Among 13 crystals of space group Pmmn, a crystal with a mean nearest-neighbour distance of 2.2267 Å within 0.0300 Å is sought. The mean nearest-neighbour distance is obtained for one candidate after another from PET-OMAD-S calculations in UPET.

Known values of the mean atomic mass for the candidates are as follows.

```
candidate  mean atomic mass (u)
AlCu                         45
Ta2O5                        63
Zr3HfSi4                     71
HfNbN2                       75
Al2RuN3                      33
InAu3                       176
HfTaSi2                     104
HfNb3Si4                     71
MgPbS2                       74
RuC2                         42
WMoSi4                       65
ScTaZnAs                     92
Nb2O5                        38
```

Among crystals of space group Pmmn, a higher mean atomic mass has in earlier results mostly gone with a larger mean nearest-neighbour distance. The choice of candidates is guided accordingly. For InAu3, the first candidate, the calculated mean nearest-neighbour distance is 2.8989 Å. The result lies above the target, so ScTaZnAs is taken next because of its lower mean atomic mass of 92 u. It gives 2.5867 Å. Since the result exceeds the target, the next candidate should have a lower mean atomic mass. This is Ta2O5 (63 u), which gives 1.9349 Å. Using a linear estimate from the last two results, the target corresponds to a mean atomic mass of about 76 u. HfNbN2 is closest with 75 u, and its calculation yields 2.2121 Å. The search is therefore complete, with this crystal as the result after four runs.